Calculations with VASP 6.6.1 at the PBE level were used to find the biaxial strain in the (001) plane for which the density of Ta3Nb4Ru7 (P4mm) lies within 0.01 g/cm³ of 11.86 g/cm³. Only a fixed set of settings could be run, namely 0, +0.75, +1.5 and +2.25 %.

The first run, at 0 %, gave 11.98 g/cm³.

The last result was too high, and because stretching a crystal usually lowers its density, the following run used +0.75 %. It returned 11.92 g/cm³.

According to a linear estimate, the target lies at about +1.50 %. The run at +1.5 %, as close to this as the settings allow, gave 11.86 g/cm³.

With this value inside the tolerance, I ended the search, having made three runs.

For reference, every run mentioned in this article appears in the table below, in the sequence in which it was made.

```
strain (%),density (g/cm³)
0,11.98
0.75,11.92
1.5,11.86
```